Runs at different values of the strain along [001] under uniaxial stress were performed with PBEsol in CP2K in order to bring the mean nearest-neighbour distance of YZn (CsCl type) to 3.0576 Å, within 0.0008 Å. The set of settings for which runs are possible is limited to -3, -1.5, 0, +1.5 and +3 %.

A first run at 0 % gives 3.0528 Å. Because stretching a crystal usually moves its atoms apart, and the current value is too low, the search was moved to +3 %. There, 3.0616 Å was obtained. The straight line through the two latest values crosses the target at roughly +1.6 %. Accordingly, +1.5 % is chosen as the nearest available setting, and 3.0571 Å is obtained. The result therefore agrees with the target of 3.0576 Å within the tolerance, so no further runs were made. In total, three runs were required.